## Searching over the biaxial strain in the (001) plane for a wanted band gap of Ca2GeO4 (I4/mmm)

Our goal is a band gap of 4.13 eV for Ca2GeO4 (I4/mmm), within 0.02 eV, and the setting we can change is the biaxial strain in the (001) plane. We find it by running r2SCAN calculations in VASP 6.6.1. To answer this, we work with a short list of settings: -1.5, -0.75, 0, +0.75 and +1.5 %. No other settings can be used for the runs.

As a starting point we choose −0.75 %, and the calculation gives 4.02 eV. This is too low. From one run alone we cannot tell which way to move, so a second run is made at +0.75 %. It gives 3.82 eV.

A linear estimate from the last two runs puts the target at about −1.58 %. The nearest setting we can use is −1.5 %, which gives 4.13 eV. That result lies within the tolerance, and we can stop here. The search took three runs.

To keep track of the steps, all runs are collected here in the order they were carried out.

| strain (%) | band gap (eV) |
|---|---|
| −0.75 | 4.02 |
| 0.75 | 3.82 |
| −1.5 | 4.13 |